## Biaxial strain in the (001) plane and the band gap of SiO2 (C2)

The task is to find the biaxial strain in the (001) plane at which SiO2 (C2) has a band gap of 6.300 eV, within 0.020 eV. The runs use PBE in CP2K. Only the following settings are available: -1.5, -0.75, 0, +0.75 and +1.5 %.

First run: 0 %, giving 6.229 eV. The result is below the target. To find the direction, a second run is made at -1.5 %. Result: 6.356 eV. By a linear estimate the target lies near -0.84 %. The nearest setting available is -0.75 %. Result: 6.298 eV. The tolerance is met. The search stops here.